At which share of Te replaced by As does CdHg3Te4 (P-43m) have a lattice parameter a of 6.51 Å, within 0.01 Å? To find out, we run PBE calculations in VASP 6.6.1 at several settings. Calculations are available only at 0, 6.25, 12.5 and 25 %, so the answer has to be chosen from among these settings.

The search opens with a run at 12.5 %, which gives 6.58 Å. The value is above the target, but one run alone does not show the direction, so we try 0 % next and obtain 6.65 Å. The linear estimate from the last two runs is about 25.0 %, so the next run is at the nearest available setting, 25 %. It gives 6.51 Å. With this result inside the tolerance, the search is finished.

Each run mentioned above appears once in the table that follows, in the order it was done.

```
share replaced (%)  a (Å)
12.5                 6.58
0                    6.65
25                   6.51
```